Searching among crystals that contain germanium for a chosen longitudinal speed of sound

We want to find, among 11 crystals that contain germanium, one whose longitudinal speed of sound is 5.4 km/s to within 0.1 km/s. Each candidate is calculated in turn with PET-OMat-S in UPET. The table below lists the mean nearest-neighbour distance of each candidate, taken from earlier calculations.

```
candidate          mean nearest-neighbour distance (Å)
Ni3Pt5Si6Ge2 (Pm)                                 2.38
GeSnTeSe (R3m)                                    2.86
Si5GeC4 (Imm2)                                    1.95
NiPdPt2Ge4 (Pm)                                   2.47
SrMgGe (P-6m2)                                    2.96
ZrFe2Ge2 (I4/mmm)                                 2.45
Pd4Ge2SnPb (Pm)                                   2.62
Ge6Te5Se (Cm)                                     2.79
Si10GePb (Cm)                                     2.40
Ni7PtSi3Ge (Pm)                                   2.32
Nb2MnGe (Ama2)                                    2.55
```

Since earlier results for crystals that contain germanium show that a larger mean nearest-neighbour distance mostly goes with a lower longitudinal speed of sound, this trend serves as a guide in the search.

A first calculation for Ge6Te5Se yields a longitudinal speed of sound of 3.1 km/s. That falls short, so a crystal with a smaller mean nearest-neighbour distance is next. For ZrFe2Ge2, with a mean nearest-neighbour distance of 2.45 Å, we find 5.4 km/s. It matches the target of 5.4 km/s, and the search stops with this crystal.